### Crystals of space group P4/mmm: looking for a suitable refractive index

To find a crystal with a refractive index of 1.51 (within 0.04) among 12 crystals of space group P4/mmm, I ran PBEsol calculations in VASP, one candidate after another.

Earlier calculations already give us the band gap for every candidate, listed here:

\begin{tabular}{lr}
\hline
candidate & band gap (eV) \\
\hline
Li4SeS & 2.80 \\
SrCaSn2O6 & 1.49 \\
Ba4ZrHf2TiO12 & 2.39 \\
Li2BrCl & 5.55 \\
CsRbIBr & 3.82 \\
BaHf2SnO6 & 3.14 \\
NaAgBr2 & 0.81 \\
Li4SO & 2.61 \\
HfTiO4 & 1.36 \\
CsAlF4 & 7.08 \\
RbHf2InO6 & 1.47 \\
CsLiNb2O6 & 1.39 \\
\hline
\end{tabular}

I chose candidates with one trend in mind: in earlier results for crystals of space group P4/mmm, those with a larger band gap tend to have a lower refractive index.

First up was Li2BrCl, at 1.82.

Being above the target, this pointed towards a larger band gap, so I took CsAlF4 next, with a band gap of 7.08 eV, and got 1.51.

So this is the crystal in question, and the search ended after two runs.